### Search over strain along [001] under uniaxial stress for a prescribed transverse strain of AlSb (zinc blende)

Objective: find the strain along [001] under uniaxial stress at which the transverse strain of AlSb (zinc blende) reaches -1.0 % within 0.1 %. Each run is a PBEsol calculation in VASP. Runs are available only at the following settings: -3, -1.5, +1.5 and +3 %.

First run: setting +1.5 %, result -0.5 %.

As a crystal that is stretched in one direction usually shrinks across it, a value that is too high indicates on which side to continue. The next run uses +3 % and yields -1.0 %. This meets the target within the tolerance, which concludes the search.